Using WC in Elk, the band gap of Rb2S (antifluorite) is calculated at several values of the pressure until it comes to 2.219 eV, within 0.020 eV. These values rest on structures relaxed earlier with PBE. The calculations are limited to 0, 1.5, 3 and 6 GPa, and no other settings are possible.

We start at 0 GPa and obtain 1.964 eV.
First run: extreme setting, value too low. Only the settings on one side remain, so 3 GPa comes next. Result: 2.232 eV.
The result falls within the tolerance. No further runs are needed.